## Selecting a crystal by mean nearest-neighbour distance from crystals that contain aluminium

Which of 12 crystals that contain aluminium comes to a mean nearest-neighbour distance of 2.161 Å, within 0.030 Å? Calculations with r2SCAN in VASP 6.6.1, made one candidate at a time, answer this.

The search draws on the known mean atomic mass of each candidate, given in this table.

| candidate | structure | mean atomic mass (u) |
|---|---|---|
| MgAlPt2 | P2_1 | 110.36 |
| LaAl8Cu4 | I4/mmm | 46.84 |
| Mn3AlC | Pm-3m | 40.76 |
| Ta2Al5Ag | P4/mmm | 75.58 |
| AlGaCu2Te4 | I-4 | 91.77 |
| Al4In6As2P7N | Pm | 58.88 |
| Mn2AlB2 | Cmmm | 31.70 |
| YAlGa2N4 | I-4m2 | 38.92 |
| Al2GaInN4 | P-6m2 | 36.82 |
| AlGaIn2N4 | P-4m2 | 47.80 |
| ZrAl2B6 | R-3m | 23.34 |
| Al2InSbAs2 | Imm2 | 73.40 |

The choice was guided by earlier results for crystals that contain aluminium, in which a higher mean atomic mass mostly came with a larger mean nearest-neighbour distance. A first calculation for Mn2AlB2 gave 1.994 Å. With the result too low, a higher mean atomic mass was called for, and LaAl8Cu4 (46.84 u) came next, giving 2.634 Å. I estimated the required mean atomic mass at about 35.65 u with a straight line through the last two points. Al2GaInN4, at 36.82 u, was the closest match left and gave 1.995 Å. A straight line through the last two results put the target at a mean atomic mass of about 39.42 u. Of the remaining candidates, YAlGa2N4 came nearest (38.92 u) and gave 2.031 Å. The value was too low. Mn3AlC has a higher mean atomic mass (40.76 u) and gave 2.144 Å. That places the crystal within the tolerance, and the search among the candidates ended there.